We seek the strain along [11-20] under uniaxial stress at which Ga7InSe7S (P3m1) attains a minimum direct gap of 0.835 eV, within 0.010 eV, using PBE+D3(BJ) calculations in VASP. Calculations are, however, available only at -1, 0, +1 and +2 %, so the answer must be drawn from these settings alone.

At 0 %, the calculation yields 0.757 eV.

As the value is below the target and the direction is not yet known, a second point is taken at +2 %, giving 0.595 eV.

Taking the last two results to lie on a straight line gives an estimate of about -1.0 %, and the run is made at the nearest available setting, -1 %. It gives 0.836 eV.

The result lies within the tolerance, so no further runs are needed.